Finding the pressure that gives PdTe2 (Pa-3) a target mean nearest-neighbour distance

Target: a mean nearest-neighbour distance of 2.741 Å for PdTe2 (Pa-3), within 0.003 Å. I vary the pressure and calculate with MACE-MPA-0, using MACE. Only 0, 1, 2, 3 and 4 GPa can be computed, so I stay with those.

I start at 0 GPa. It gives 2.771 Å. So far the result is too high. I know that pressure usually brings the atoms closer together. That points to 1 GPa, and there I got 2.754 Å. Drawing a straight line through the last two results, I expect the target at about 1.8 GPa. At 2 GPa, the nearest setting, the result is 2.740 Å. This result is within the tolerance, so no further runs are needed.

The table lists every run so far, in the order of execution.

```
pressure (GPa)	mean nearest-neighbour distance (Å)
0	2.771
1	2.754
2	2.740
```